The aim is to find the biaxial strain in the (0001) plane at which W2Te3Se (P3m1) attains a density of 10.058 g/cm³ (tolerance 0.030 g/cm³). Calculations with PBE+D3(BJ) in GPAW 26.7.0 are used to answer this. Results can be obtained at -2.4, -1.6, -0.8 and 0 %. Intermediate or additional settings are not available.

A first calculation is made at 0 %, with the result 10.008 g/cm³.

At this stage the result is too low. It is known that stretching a crystal usually lowers its density. The search therefore moves to -0.8 %, where the value is 10.136 g/cm³.

The results for the adjacent settings -0.8 % and 0 % enclose the target of 10.058 g/cm³, yet both lie outside the tolerance. The search thus ends without a match. The better of the two is 0 %, at 10.008 g/cm³. Linear interpolation between the results indicates a crossing at about -0.31 %.